**A search among crystals of four elements for a crystal with a given minimum direct gap**

We look for a crystal among 13 crystals of four elements whose minimum direct gap is 3.73 eV, to within 0.10 eV. Each candidate is calculated separately with PBEsol, using GPAW.

The following table gives the known mean atomic mass of the candidates.

```
candidate	structure	mean atomic mass (u)
Hf2NiPtSn2	R3m	141.4
Mg4ZrSnO8	P2/m	31.1
SrZrAl2O6	Imm2	32.9
MgZn2Te2Se	Imm2	81.5
LaBi2ClO4	P4/mmm	82.0
NbAlPb2O6	Amm2	63.0
LaYHf2O7	Imma	63.3
Sr2MgWO6	I4/m	47.9
Mg2SiSnO6	R3	29.1
ZrZnAl2N4	Pm	33.3
CsYCdSe3	Cmcm	95.2
RbCaInP2	P-4m2	60.5
NaMgHBr2	P2/m	41.6
```

Previous results for crystals of four elements suggest a rule we can use here: a higher mean atomic mass mostly comes with a smaller minimum direct gap. We pick candidates accordingly. We start with Hf2NiPtSn2 and obtain a minimum direct gap of 1.10 eV. The result is below the target. We therefore choose a candidate with a lower mean atomic mass, namely LaYHf2O7 (63.3 u), and obtain 3.69 eV. This crystal is therefore the one we were looking for, and the search ends after two runs.